Tuning the density of ScInN2 (P4/mmm) through the strain along [110] under uniaxial stress

The density of ScInN2 (P4/mmm) should come to 6.278 g/cm³, within 0.007 g/cm³. Runs with PET-OMat-S in UPET search for the strain along [110] under uniaxial stress that gives it. Calculations can be done at 0, +1.2, +2.4 and +3.6 % and at no other settings.

At 0 %, the first run gives 6.325 g/cm³. The current result is too high. This points to +1.2 %, because stretching a crystal usually lowers its density, and the run at +1.2 % gives 6.291 g/cm³. Still short of the target, the search goes further to +2.4 %: 6.256 g/cm³. The results for +1.2 % and +2.4 % lie on either side of the target 6.278 g/cm³, but neither is within tolerance. The closest is +1.2 % at 6.291 g/cm³. A straight line between the two results reaches the target at about +1.6 %.